Task: set the strain along [010] under uniaxial stress so that the volume per atom of Al2InP3 (Pmm2) is 23.190 Å³, within 0.010 Å³. Method: GFN1-xTB. Program: tblite. The available settings are 0, +1, +2 and +3 %. No other setting can be run.

The first run, at 0 %, gives 23.019 Å³. The value is too low. We know that stretching a crystal usually gives it more volume. So we move to +1 %. The result is 23.105 Å³. From the last two runs, a straight line puts the target at about +2.0 %. At +2 %, the closest setting, the run gives 23.189 Å³. This lies within the tolerance. The search is complete after three runs.

The runs are collected in the table below. The order is that of execution.

| strain (%) | volume per atom (Å³) |
|---|---|
| 0 | 23.019 |
| 1 | 23.105 |
| 2 | 23.189 |